## Screen of crystals that contain aluminium by minimum direct gap

Among 9 crystals that contain aluminium, one with a minimum direct gap within 0.20 eV of 6.06 eV is sought. Calculations with HSE06 in VASP are run for one candidate at a time. Before these calculations, the crystal structures had been relaxed with PBEsol.

Already available for all candidates is the mean atomic mass, given in this table.

| candidate | structure | mean atomic mass (u) |
|---|---|---|
| Al2InN3 | P3m1 | 35.1 |
| Al2Ga2InP5 | I-4m2 | 46.3 |
| InAlN2 | I-42d | 42.5 |
| ScAlInN3 | P3m1 | 38.1 |
| ScAl2Ga3N6 | P31m | 32.7 |
| Al2GaIn3Sb6 | P-4m2 | 99.9 |
| Al2InAsP2 | Imm2 | 50.9 |
| YScAl2O6 | R3 | 28.4 |
| Al2BAs3 | P3m1 | 48.3 |

Among crystals that contain aluminium, a higher mean atomic mass has mostly gone with a smaller minimum direct gap in earlier results, and the search uses this as a guide. First in line is Al2Ga2InP5, with a minimum direct gap of 2.08 eV. With the result too low, YScAl2O6 (R3) follows, having a lower mean atomic mass of 28.4 u. It gives 6.71 eV. By a linear estimate from the last two results, the target corresponds to a mean atomic mass of about 30.9 u. Among those left, ScAl2Ga3N6 is nearest with 32.7 u. It gives 4.10 eV. No crystal was found. The search rule, together with the values computed so far, places the wanted mean atomic mass between 28.4 u and 32.7 u. None of the candidates not yet computed lies in this window. For reference, the nearest result was that of YScAl2O6 (R3): 6.71 eV.